Among 12 crystals that contain niobium, we look for one with an effective electron mass of 0.83 mₑ ± 0.08 mₑ. Candidates are calculated one by one with SCAN in VASP. The crystal structures were relaxed beforehand with PBEsol. From earlier calculations, the candidates have the following band gaps:

```
candidate	band gap (eV)
Ta2NbPO10 (Cm)	2.56
Li2NbSbO6 (P4/mmm)	1.67
Ba2Nb2O7 (Cmc2_1)	3.05
YScTaNbO8 (P2)	4.14
Li3NbO8 (I-42m)	3.07
Sc2TaNbO8 (P2)	4.16
Na2NbSbO6 (P4/mmm)	1.48
LuNbPb2O6 (Fm-3m)	2.71
YNbPb2O6 (Fm-3m)	2.57
NaLiTaNbO6 (R3)	3.61
YNbO4 (P2/c)	3.80
Na3NbO8 (I-42m)	3.29
```

In earlier results for crystals that contain niobium, band gaps and effective electron masses mostly rise together. A larger band gap thus suggests a larger effective electron mass.

First candidate: NaLiTaNbO6, with 1.28 mₑ.

Since the value is too high, the next candidate has a smaller band gap: Li3NbO8, with 3.07 eV. Result: 0.84 mₑ.

This is the crystal sought, and the search stops here after two runs.